The task is to pick, from 10 crystals that contain oxygen, one with a density of 7.921 g/cm³, allowing 0.200 g/cm³ either way. The density of each candidate is calculated with PBE+D3(BJ) in VASP, one at a time.

The mean atomic mass is already known for every candidate and is listed in the table below.

| candidate | structure | mean atomic mass (u) |
|---|---|---|
| KCuO | I4/mmm | 39.5 |
| LiO8 | C2/m | 15.0 |
| Bi2BrClO2 | P2_1/m | 94.2 |
| As2IBrO2 | P4mm | 64.8 |
| PbSO | P4/nmm | 85.1 |
| P2Te2O | P4/nmm | 66.6 |
| Nb2SbAsO8 | Pm | 42.5 |
| SbOF | Pnma | 52.3 |
| LiP2HO6 | R32 | 16.6 |
| In2BrClO2 | Pmm2 | 62.8 |

Among crystals that contain oxygen, earlier results show that the density is mostly higher when the mean atomic mass is higher. This guided which candidate we tried.

Our first choice is Nb2SbAsO8, with a calculated density of 4.670 g/cm³.

We need to bring the value up, so the next crystal should have a higher mean atomic mass. We pick Bi2BrClO2 (94.2 u) and get 7.892 g/cm³.

This crystal fulfils the target of 7.921 g/cm³. It is the one we were looking for, found after two runs.